This workflow searches for the strain along [110] under uniaxial stress that brings the band gap of AlP (zinc blende) to 1.56 eV (tolerance 0.01 eV). Each run is a PBE calculation in the unnamed plane-wave code. The workflow supports runs at the following settings only: 0, +1.2, +2.4 and +3.6 %.

The search begins with a run at 0 %. The result is 1.63 eV. The first run used a setting at the end of the available range, and its result was too high. Only settings on one side therefore remain, and the next to try is +2.4 %, which gives 1.48 eV.

A straight line through the last two runs reaches the target at about +1.1 %. The nearest available setting is +1.2 %, which gives 1.56 eV. This meets the target of 1.56 eV within the tolerance, which concludes the search.